The search ran over 8 crystals that contain titanium, looking for a shear modulus of 118.5 GPa within 4.0 GPa. Candidates were calculated one after another with SevenNet-0 in SevenNet 0.13.0.

From earlier calculations we already had the volume per atom of each candidate, listed below.

```
candidate	volume per atom (Å³)
TiNbGe4 (F222)	16.4
MgTiO3 (R32)	10.5
HfTi2N3 (P-3m1)	10.3
Ti6CN5 (Cmmm)	9.7
Ti2Al3IrRu4 (P4mm)	14.1
TiSiO4 (F-43m)	20.9
TiCu3 (Cu3Au type)	12.6
Ti2MnNi3O8 (R-3m)	11.0
```

Earlier work on crystals that contain titanium had shown that a larger volume per atom mostly meant a lower shear modulus, so we chose accordingly.

1. We started with TiCu3, which gave 20.2 GPa.
2. Since the result was below the target, we moved to a smaller volume per atom and took Ti6CN5 (9.7 Å³), which gave 154.5 GPa.
3. Joining the last two results with a straight line, we put the target at a volume per atom of roughly 10.5 Å³. We took MgTiO3, the closest one left at 10.5 Å³, and got 70.3 GPa.
4. A straight line through the last two results put the target at a volume per atom of about 10.0 Å³. Of the crystals left, HfTi2N3 came nearest, with 10.3 Å³, and it gave 116.7 GPa.

That result met the target, and we were done after four runs.